# Matching a desired formation energy within crystals that contain magnesium

Among 15 crystals that contain magnesium, we look for one with a formation energy of -0.5699 eV/atom within 0.0900 eV/atom. The formation energy is calculated for one candidate at a time with MACE-MPA-0+D3(BJ) in MACE 0.3.16.

The mean atomic mass of each candidate is already known and is listed below.

```
candidate    structure  mean atomic mass (u)
MgGeN2             R3m                  31.2
Mg3Zn2Hg3S8       C2/m                  66.4
Mg4HfTiO8       P222_1                  32.3
MgCd4Te2Se3        R3m                  96.6
MgAl4CdO8        F-43m                  26.6
MgZn6O7           C2/m                  37.8
Mg3ZnSeS3         Amm2                  39.2
MgZn3SeS3         Amm2                  49.4
Mg4Te3Se          P3m1                  69.9
MgCd2HgS4           Cm                  72.2
Mg2TiGeO6           R3                  26.5
Mg2GeSnO6           R3                  33.6
MgZnCl4           C2/m                  38.6
CaMg2I6           C2/m                  94.5
Ca2MgHg3O6        C2/m                  66.9
```

The choice of candidates is guided by earlier results for crystals that contain magnesium. In these, the formation energy is mostly higher when the mean atomic mass is higher.

For Mg2GeSnO6, the first candidate, the formation energy is -2.3204 eV/atom. The result is below the target. A higher mean atomic mass is chosen next: Mg4Te3Se, with 69.9 u, which gives -0.9060 eV/atom. A linear estimate from the last two results places the target near a mean atomic mass of 78.5 u. The closest remaining candidate is MgCd2HgS4, at 72.2 u, which gives -0.7646 eV/atom. Too low a result calls for a higher mean atomic mass. The candidate CaMg2I6, at 94.5 u, gives -1.5892 eV/atom. Against expectation, the result for CaMg2I6 is further from the target. The mean atomic mass gives only a rough guide. Since the value is too low, MgCd4Te2Se3 is taken next for its higher mean atomic mass of 96.6 u. The result is -0.5866 eV/atom. This crystal is the one that was sought. Its value matches the target of -0.5699 eV/atom within the tolerance.